**Search over the biaxial strain in the (001) plane for a target density of GaInSb2 (P-4m2)**

The aim was to find the biaxial strain in the (001) plane at which the density of GaInSb2 (P-4m2) reached 5.955 g/cm³ within 0.010 g/cm³. This was determined from PET-OMAD-S+D3(BJ) calculations in UPET. The grid of settings comprised -2, -1, 0, +1 and +2 % only.

The search began at +1 %, where the value was 5.806 g/cm³. The value obtained so far was too low. Since stretching a crystal usually lowers its density, the next run used 0 %, which gave 5.856 g/cm³.

The straight line through the previous two runs crossed the target at about −2.0 %. At −2 %, the setting nearest to this, the value was 5.960 g/cm³. With this result inside the tolerance, the search ended.